The work function of 14 films that contain silicon is not yet known. One with 4.0 eV, within 0.1 eV, is wanted. They are calculated one at a time with PBEsol in the unnamed plane-wave code.

Earlier calculations give the mean nearest-neighbour distance for each candidate. They are listed below.

```
candidate           crystal structure                     film  mean nearest-neighbour distance (Å)
YNi2Si2(100)                   I4/mmm                    7.9 Å                                 2.37
TiSi(010)                        Pnma                    9.1 Å                                 2.44
TiSi2(001)                          –  11 Å, Ti at the surface                                 2.51
BaSi(100)                        Cmcm                   12.3 Å                                 2.88
Si3Ge6SnPb2(10-10)               P31m                    6.2 Å                                 2.46
NbMnSi2(001)                     P2_1                   14.3 Å                                 2.35
CoIrSiGe(100)                    P2_1                    9.2 Å                                 2.31
NbSiAs(100)                         –  10 Å, As at the surface                                 2.56
TaFe2MoSi4(001)                     –   9 Å, Ta at the surface                                 2.34
NiRuSi2(100)                   Pmn2_1                    7.5 Å                                 2.30
TiTaSi4(110)                     F222                    8.3 Å                                 2.51
NiPdSiGe(001)                  P2_1/m                    6.0 Å                                 2.34
SiC4(10-11)                      R-3m                    4.8 Å                                 1.52
La2Co2SiAs(100)                     –   8 Å, As at the surface                                 2.45
```

Earlier results for films that contain silicon show that a larger mean nearest-neighbour distance mostly goes with a smaller work function. This guides the choice among the candidates.

The search starts with TiSi2(001), whose work function is 3.8 eV. The value is too low. So the next pick is TiSi(010), whose mean nearest-neighbour distance is smaller, at 2.44 Å. It gives 4.0 eV. This crystal is the one sought. No further candidates need checking.